**Finding the strain along [001] under uniaxial stress that gives Sr2CuTeO6 (I4/m) a chosen band gap**

We vary the strain along [001] under uniaxial stress for Sr2CuTeO6 (I4/m). The goal is a band gap of 0.338 eV, within 0.004 eV. The calculations use RPBE in GPAW. The structures used here come from an earlier relaxation with r2SCAN. The calculations can be done only at -0.75, 0, +0.75 and +1.5 %.

We begin with +1.5 %. This gives 0.430 eV. The first run used the setting at one end of the range, and its result was too high. Only settings on one side of it are left. The next run uses +0.75 %. It gives 0.418 eV.

The direction was right, but the step was too small. The next run is at -0.75 %. The result is 0.340 eV. The tolerance is met. The search took three runs in total.